# Longitudinal speed of sound across crystals of space group R3m: locating a wanted value

We look for a crystal among 17 crystals of space group R3m with a longitudinal speed of sound of 3.57 km/s, to within 0.10 km/s. Each candidate is calculated separately, using PET-OMAD-S in UPET. Earlier calculations have already provided the mean nearest-neighbour distance of these candidates. They are listed here.

| candidate | mean nearest-neighbour distance (Å) |
|---|---|
| Al2CuAg | 2.622 |
| Ga4In3As5N2 | 2.295 |
| Ga6InSb7 | 2.656 |
| Al4As2PN | 2.220 |
| Al3Ga2As5 | 2.455 |
| Al3InBAs5 | 2.366 |
| Ga2In2AsN3 | 2.062 |
| Sc2Al2GaN5 | 1.944 |
| MgZn3HgS5 | 2.351 |
| In2PN | 2.267 |
| Cd5Se4S | 2.599 |
| AlIn4Sb4As | 2.718 |
| AlBSbN | 1.837 |
| Lu2Pt2BiSb | 2.797 |
| In3BAs2P2 | 2.356 |
| Al2Ga2InAs5 | 2.471 |
| Pb4TeSeS2 | 3.017 |

Earlier results for crystals of space group R3m show that those with a larger mean nearest-neighbour distance mostly have a lower longitudinal speed of sound. This guides which candidate to try next. Our first calculation, for Ga6InSb7, gives a longitudinal speed of sound of 3.75 km/s. The result is above the target. We move to a crystal with a larger mean nearest-neighbour distance, AlIn4Sb4As at 2.718 Å, and obtain 3.79 km/s. The result for AlIn4Sb4As moved away from the target, against the rule of thumb, so the mean nearest-neighbour distance is not all that counts. The search goes on. Since the value is too high, we pick Lu2Pt2BiSb, whose mean nearest-neighbour distance is larger at 2.797 Å. The calculation gives 3.59 km/s. That settles it after three runs: this crystal is the one we were looking for.